We search 10 crystals of space group R-3m for one with a volume per atom of 14.37 Å³ within 0.30 Å³, calculating the volume per atom with PBE+U in VASP for one candidate at a time. For every candidate, the mean atomic mass is already known and appears in the following table.

```
candidate    mean atomic mass (u)
Mn3Co2SbO8                  38.03
Y4V3SnO14                   38.69
Cr4PbO8                     41.78
Li4ScCo3O8                  23.59
Cs2Cr3AgF12                 42.09
Cd2FeNi3O8                  41.77
Ni2Sn2PbO8                  53.08
Eu5Co2C6                    73.06
Gd2Mn17C3                   58.39
Mn3NiCu2O8                  34.19
```

We rely on earlier results for crystals of space group R-3m, in which a higher mean atomic mass mostly accompanies a larger volume per atom, to select among the candidates.

1. The search begins with Cs2Cr3AgF12, which yields 17.25 Å³.
2. This is too high, so we turn to a crystal with a lower mean atomic mass: Li4ScCo3O8, with 23.59 u, gives 8.69 Å³.
3. The last two results place the target at a mean atomic mass of about 35.87 u on a straight line. Nearest among the remaining crystals is Mn3NiCu2O8 (34.19 u), which gave 10.67 Å³.
4. The value falls short of the target, and we choose Cd2FeNi3O8, whose mean atomic mass is higher at 41.77 u. It gives 11.78 Å³.
5. This is too low, so we turn to a crystal with a higher mean atomic mass: Cr4PbO8, with 41.78 u, gives 13.94 Å³.

Search terminated without result. From the results so far and the search rule, the sought crystal should have a mean atomic mass between 41.78 u and 42.09 u. None of the untried candidates falls in this interval. Closest value obtained: 13.94 Å³, for Cr4PbO8.